Among 11 films with (110) faces that contain selenium, one with a band gap of 0.77 eV is sought. The tolerance is 0.05 eV. Calculations use PBEsol in VASP and cover one candidate per run.

The mean nearest-neighbour distance of each candidate is known from earlier calculations. The values are listed below.

| candidate | crystal structure | film | mean nearest-neighbour distance (Å) |
|---|---|---|---|
| SnSe2(110) | I-42d | 8.2 Å | 2.4785 |
| HgSe(110) | zinc blende | 8.7 Å | 2.5934 |
| Cd3TeSe2(110) | Cmc2_1 | 13.0 Å | 2.6294 |
| Sn4Pb2Te3Se3(110) | P2/m | 7.6 Å | 2.8279 |
| ZnSe(110) | zinc blende | 12.0 Å | 2.4054 |
| Sn2TeSe(110) | – | 8 Å, Te at the surface | 2.8832 |
| LuSe(110) | – | 10 Å, Lu at the surface | 2.7361 |
| ZnCdTeSe(110) | – | 9 Å, Se at the surface | 2.5278 |
| Pb4Se3S(110) | P4/mmm | 9.1 Å | 2.9272 |
| InAgSe2(110) | I-42d | 12.9 Å | 2.5710 |
| InCuSe2(110) | I-42d | 8.1 Å | 2.4032 |

The choice of candidates relies on earlier results for films with (110) faces that contain selenium. There, the band gap mostly falls as the mean nearest-neighbour distance rises. Those with a larger mean nearest-neighbour distance mostly have a smaller band gap.

First, LuSe(110) is tried. Its band gap is 0.00 eV.

Since the value is too low, SnSe2(110) follows. Its mean nearest-neighbour distance of 2.4785 Å is smaller. The calculation gives 1.12 eV.

By a straight line through the last two points, the target needs a mean nearest-neighbour distance of about 2.5590 Å. Of the remaining crystals, InAgSe2(110) is closest with 2.5710 Å. It yields 0.76 eV.

Its value meets the target of 0.77 eV within the tolerance. The search stops with this crystal.